To find a crystal among 12 crystals that contain tin with a band gap of 5.64 eV (within 0.20 eV), I calculated candidates one at a time using HSE06@PBE in GPAW 26.7.0. The crystal structures had been relaxed with PBE before these calculations. For all candidates, the mean atomic mass is known beforehand:

| candidate | structure | mean atomic mass (u) |
|---|---|---|
| BaSn3Pb2O9 | P4/mmm | 70.1 |
| Al4Si2GeSnO14 | Cm | 26.3 |
| Si3Ge2Sn | Imm2 | 58.0 |
| Si2SnO6 | C2 | 30.1 |
| Sr2ZrSnO6 | I4/m | 48.1 |
| HfSi2SnO8 | P-4 | 40.1 |
| Sr2HfSnO6 | C2/m | 56.8 |
| MgSnPb4Se5S | Pm | 116.6 |
| SiGe2SnO8 | P3 | 35.0 |
| ZrHfSnO6 | P3m1 | 53.8 |
| SnO2 | C2 | 50.2 |
| HfSi2SnO8 | P2_1 | 40.1 |

For crystals that contain tin, earlier results suggest that a higher mean atomic mass usually comes with a smaller band gap, so the choice follows that trend. I began with MgSnPb4Se5S and got a band gap of 0.45 eV. To bring the value up, Sr2ZrSnO6 is next, as its mean atomic mass is lower (48.1 u). The result is 5.70 eV. This crystal matches 5.64 eV within tolerance, which ends the search.